Going through crystals that contain tellurium for one with the wanted density

Goal: find which of 15 crystals that contain tellurium has a density of 4.408 g/cm³, within 0.100 g/cm³. We calculate the density one candidate at a time with revTPSS in VASP. For guidance, the mean atomic mass of each candidate, already known:

| candidate | structure | mean atomic mass (u) |
|---|---|---|
| GeTe | R3m | 100.11 |
| PtTe2 | CdI2 type | 150.09 |
| Pb4Te3S | Pm-3m | 155.46 |
| Mg3TeO2 | P-3m1 | 38.75 |
| Pb6TeSe3S2 | Cm | 139.32 |
| MgHg3Te4 | P-43m | 142.06 |
| ZnHgTeSe | Pmm2 | 118.14 |
| CdPb4Te4Se | R3m | 153.06 |
| Sn3Te2Se | P-3m1 | 115.05 |
| SbTe | rock salt | 124.68 |
| Mg4Te3Se | P-43m | 69.87 |
| Hg2TeSe | P3m1 | 151.94 |
| Pb4TeSeS2 | P2/m | 137.44 |
| Li2HfTeO6 | R3 | 41.60 |
| Hg3TeSeS | Imm2 | 140.07 |

Earlier work on crystals that contain tellurium suggests a rule of thumb: where the mean atomic mass is higher, the density is mostly higher too. We follow it here. We started with ZnHgTeSe. Its density comes out at 6.869 g/cm³. Since the value exceeds the target, the next candidate is Li2HfTeO6, whose mean atomic mass is lower at 41.60 u. Its result is 6.493 g/cm³. The last result is above the target, so the search moves to a lower mean atomic mass. Mg3TeO2, with 38.75 u, gives 4.452 g/cm³. This one fits 4.408 g/cm³ within the tolerance, so the search ends here after three runs.